Band gap of MgSnO2 (P4mm) as a function of pressure

Which pressure gives MgSnO2 (P4mm) a band gap of 0.91 eV, within 0.09 eV? Runs with r2SCAN+D3(BJ) in GPAW settle it. Structures had been relaxed with PBE+D3(BJ) before these calculations. Runs are possible only at the following settings: 0, 2, 4 and 8 GPa.

First run: 0 GPa, result 1.77 eV. Starting at the extreme setting left a value that is too high. Every remaining setting lies on one side. The next run uses 4 GPa and gives 1.15 eV. The last step went the right way but not far enough. At 8 GPa, further on, the result is 0.71 eV. The search ends without a match. The target of 0.91 eV falls between the results for 4 GPa and 8 GPa, which are adjacent settings, and both miss the tolerance. 8 GPa comes closest at 0.71 eV. Linear interpolation puts the target near 6.2 GPa.